The pressure at which the change in volume per atom of Li3P (P6_3/mmc) comes to -15.0 %, within 0.6 %, is sought. Calculations were performed with PBEsol in GPAW 26.7.0. No settings other than 3, 6, 9 and 12 GPa were considered in the calculations.

The search is started at 3 GPa, where -6.3 % is obtained. A value that was too high was obtained in the first run, which used one of the two extreme settings. The remaining candidates all lay on one side, and 9 GPa was taken next. The result was -15.0 %. The target -15.0 % is thereby reached within the tolerance, and no further runs were made.